Dependence of the density of Ni6SbTe2 (I4mm) on biaxial strain in the (110) plane

The search described here concerns the biaxial strain in the (110) plane at which the density of Ni6SbTe2 (I4mm) attains 9.226 g/cm³, allowing a deviation of 0.010 g/cm³. It relies on calculations with LDA, run in VASP 6.6.1. Only the settings -1, 0, +1 and +2 % are accessible to calculation.

At −1 %, the first run produces a value of 9.372 g/cm³. The result so far is too high. The relation that stretching a crystal usually lowers its density determines the side on which the search continues, and the calculation at 0 % yields 9.306 g/cm³. According to a linear estimate from the last two runs, the target lies at about +1.2 %. The calculation is carried out at +1 %, the nearest available setting, and produces 9.231 g/cm³. With this result the target of 9.226 g/cm³ is met within the tolerance, and the search is complete.

The runs described above are listed in the following table in the order in which they were carried out.

| strain (%) | density (g/cm³) |
|---|---|
| −1 | 9.372 |
| 0 | 9.306 |
| 1 | 9.231 |